At what biaxial strain in the (001) plane does the in-plane stress of ZrNb3CN3 (Pm) reach 14.885 GPa, within 2.000 GPa? This is determined by calculations with PBEsol in VASP. Calculations are possible at -2.4, -1.2, +1.2 and +2.4 % and at no other settings.

Starting at +1.2 %, the result is 7.479 GPa. As more stretching needs more tensile stress, and the present result is too low, the setting +2.4 % lies on the appropriate side. Its run gives 14.204 GPa. This value meets the tolerance, and no further runs are needed.